Question: which of 13 crystals that contain gallium has a band gap of 4.048 eV, within 0.200 eV? Method: HSE06@PBE in GPAW, one candidate per run. Structures were relaxed beforehand with PBE.

For all candidates, the mean atomic mass is known in advance. It is listed here.

<table>
<tr><th>candidate</th><th>structure</th><th>mean atomic mass (u)</th></tr>
<tr><td>Ga3In5O12</td><td>P1</td><td>49</td></tr>
<tr><td>TaGaO4</td><td>Pmc2_1</td><td>52</td></tr>
<tr><td>SrCa3LiGaAs4</td><td>Cm</td><td>58</td></tr>
<tr><td>Zn2Al3GaO8</td><td>Cm</td><td>29</td></tr>
<tr><td>GaInAg2S4</td><td>I-4</td><td>66</td></tr>
<tr><td>GaIn2BN4</td><td>Pm</td><td>46</td></tr>
<tr><td>GaBAs2</td><td>P-4m2</td><td>58</td></tr>
<tr><td>Al5GaAs3P3</td><td>Pmm2</td><td>44</td></tr>
<tr><td>Ga3SbAsP</td><td>Imm2</td><td>73</td></tr>
<tr><td>LaGaO3</td><td>R-3c</td><td>51</td></tr>
<tr><td>AlGa2N3</td><td>Cc</td><td>35</td></tr>
<tr><td>Al2GaInO6</td><td>P-3m1</td><td>33</td></tr>
<tr><td>Al2GaInSb4</td><td>Pm</td><td>91</td></tr>
</table>

Among crystals that contain gallium, those with a higher mean atomic mass mostly have a smaller band gap. The search uses this as a guide.

The search starts with Ga3SbAsP. The result is 0.766 eV.

This is too low. A crystal with a lower mean atomic mass is next: AlGa2N3, with 35 u. It gives 3.588 eV.

Linear estimate from the last two results: mean atomic mass of about 29 u. Nearest remaining candidate: Zn2Al3GaO8, at 29 u. Result: 4.063 eV.

This crystal is the match. The search took three runs.